### Picking one of the crystals that contain tantalum by its minimum direct gap

Among 10 crystals that contain tantalum, which one has a minimum direct gap close to 4.157 eV? We accept anything within 0.090 eV. Each run is an r2SCAN calculation in VASP 6.6.1.

First, the known values. Earlier calculations give each candidate's formation energy, as listed here.

\begin{tabular}{lrr}
\hline
candidate & structure & formation energy (eV/atom) \\
\hline
K2TaNbO6 & Pmm2 & -2.888 \\
TaZn2N3 & C2/m & -0.519 \\
YScTaNbO8 & P2 & -3.489 \\
CaTa2O6 & P-31m & -3.268 \\
LuYTaNbO8 & P2 & -3.537 \\
Ba2TaAsO6 & Fm-3m & -2.719 \\
ScTaSn2O6 & Fm-3m & -2.422 \\
TaSn2BiO6 & R-3 & -1.844 \\
LuTaO4 & Pc & -3.521 \\
Ta2PbBi2O9 & I4/mmm & -2.270 \\
\hline
\end{tabular}

We can lean on earlier results for crystals that contain tantalum. In those, the minimum direct gap is mostly smaller where the formation energy is higher. So we pick candidates with that in mind.

We calculate K2TaNbO6 first and get 2.504 eV. The value is below the target. Next comes a crystal with a lower formation energy: LuYTaNbO8, at −3.537 eV/atom. Its result is 4.218 eV. That is close enough to the target. This crystal is the one, and it took two runs to find.